Using PET-OMat-S in UPET 0.3.1, the change in volume per atom is calculated for candidates from a set of 14 point defects in crystals that contain carbon, one after another, until one reaches −1.215 % within 0.300 %.

Earlier calculations give the distance to the site's neighbours of each candidate, as listed in the following table.

| candidate | crystal structure | defect | mean distance to neighbours (Å) |
|---|---|---|---|
| Ta3Nb2C5 | R-3m | 16.7% Hf | 2.272 |
| Hf2TiNbC4 | C2/m | Cl-doped, cell of 32 atoms | 2.511 |
| Hf5VC2N4 | Cm | Ta-doped, cell of 36 atoms | 2.241 |
| TiWC | P3m1 | Mg-doped, cell of 27 atoms | 2.213 |
| Si3GeC2 | Pm | As-doped, cell of 24 atoms | 2.320 |
| HfTa2C3 | P-3m1 | Mn-doped, cell of 24 atoms | 2.202 |
| Si5C | I-4m2 | As-doped, cell of 30 atoms | 2.510 |
| Ti6CN5 | Cmmm | Pb-doped, cell of 24 atoms | 2.359 |
| TaNbC2 | P-6m2 | 25% P, +1.5% biaxial strain in the (0001) plane | 2.546 |
| CuCSN | P6_3mc | Cd-doped, cell of 32 atoms | 2.150 |
| Si2SnC3 | P3m1 | N-doped, cell of 24 atoms | 2.047 |
| HfC | I4/mmm | P-doped, −0.8% biaxial strain in the (001) plane, cell of 32 atoms | 2.438 |
| Si2GeC | R3m | Al-doped, cell of 32 atoms | 2.117 |
| Hf4CN3 | R-3m | 16.7% B | 2.356 |

Among point defects in crystals that contain carbon, a larger distance to the site's neighbours has mostly gone with a larger change in volume per atom in earlier results, and the search makes use of this.

1. The first candidate is Mg-doped TiWC, whose change in volume per atom comes out as 0.368 %.
2. Since the result is above the target, a crystal with a smaller distance to the site's neighbours is chosen next. This is Al-doped Si2GeC, whose distance to the site's neighbours is 2.117 Å, and its result is 0.357 %.
3. The value exceeds the target. The next choice is N-doped Si2SnC3, which has a smaller distance to the site's neighbours of 2.047 Å, and the calculation gives −1.240 %.

That result is within the tolerance, so this is the crystal that was sought.